### Which share of Pb replaced by Ba gives Pb3As2O8 (C2) the wanted lattice parameter c

I want to know at which share of Pb replaced by Ba the lattice parameter c of Pb3As2O8 (C2) reaches 7.5226 Å, within 0.0300 Å. I answer this with PBEsol calculations in VASP. The available runs cover 0, 33.3, 66.7 and 100 % and nothing in between.

The first run, at 66.7 %, gives 7.6651 Å. The result lies above the target. I do not yet know which way to go, so I try 0 %, which gives 7.4682 Å. Drawing a straight line through the last two results puts the target at about 18 %. At 33.3 %, the nearest setting I can use, the result is 7.6152 Å. The search ends without a match. The target, 7.5226 Å, falls between the results for the neighbouring settings 0 % and 33.3 %, and neither of them is close enough. I list 0 % as the nearest, with 7.4682 Å. Interpolating linearly between the two, I would expect the target at about 12 %.

The table below gives every run, in the order in which I ran them.

```
share replaced (%)   c (Å)
66.7                7.6651
0                   7.4682
33.3                7.6152
```